For Sc3InN4 (Pm-3m), the pressure is sought at which the volume per atom equals 10.61 Å³ to within 0.04 Å³. The runs were made in VASP 6.6.1 with LDA. The choice of setting is confined to 0, 5, 10, 15 and 20 GPa, as runs cannot be performed anywhere else.

A first run was made at 0 GPa, giving 11.29 Å³. The value obtained so far is too high. Since pressure lowers the volume per atom, the next run is made with 10 GPa, which gives 10.83 Å³. The linear estimate based on the last two runs is about 14.8 GPa. Since 15 GPa is the nearest available setting, it was chosen, giving 10.63 Å³. As the target is reached within the tolerance, the search is stopped. Three runs were made in all.